Using MACE-MPA-0 in MACE, we calculate the change in volume per atom of 11 point defects in crystals that contain arsenic one by one until a value of 1.6 %, within 0.2 %, is found.

For each candidate, the distance to the site's neighbours is already known from earlier calculations, and we list it below.

| candidate | crystal structure | defect | mean distance to neighbours (Å) |
|---|---|---|---|
| GaAs | wurtzite | S-doped, cell of 48 atoms | 2.51 |
| Al5As3P2 | I-4m2 | Sn-doped, cell of 30 atoms | 2.62 |
| Al2GaIn2As5 | R3m | Pb-doped, cell of 30 atoms | 2.73 |
| In2SbAs | P-4m2 | 25% Zn | 2.59 |
| K3Ag3As2 | R-3m | Ge-doped, cell of 32 atoms | 2.61 |
| GaInAsP | Cm | 16.7% Si | 2.51 |
| AlGaSbAs | P3m1 | In-doped, cell of 36 atoms | 2.74 |
| Al5GaAs2P4 | Cm | 12.5% C | 2.03 |
| Al2InAsP2 | P3m1 | S-doped, cell of 24 atoms | 2.50 |
| Al2SbAs | F-43m | 12.5% Si | 2.47 |
| AlGaIn4As2P4 | C222 | Sn-doped, cell of 24 atoms | 2.76 |

Among point defects in crystals that contain arsenic, a larger distance to the site's neighbours mostly goes with a larger change in volume per atom, as earlier results show. This tells us which candidates to try first.

1. The first candidate is Al2SbAs with 12.5% Si. Its change in volume per atom is 0.2 %.
2. This is too low, so the next candidate should have a larger distance to the site's neighbours. We take In2SbAs with 25% Zn, with a distance to the site's neighbours of 2.59 Å, and obtain -5.6 %.
3. With In2SbAs with 25% Zn the value moves away from the target, which shows that the distance to the site's neighbours is not the only factor. We carry on with the search. Since the value is too low, we choose Sn-doped AlGaIn4As2P4, which has a larger distance to the site's neighbours of 2.76 Å. The calculation yields 1.6 %.

This is close enough to the target of 1.6 %, so this is the crystal we set out to find.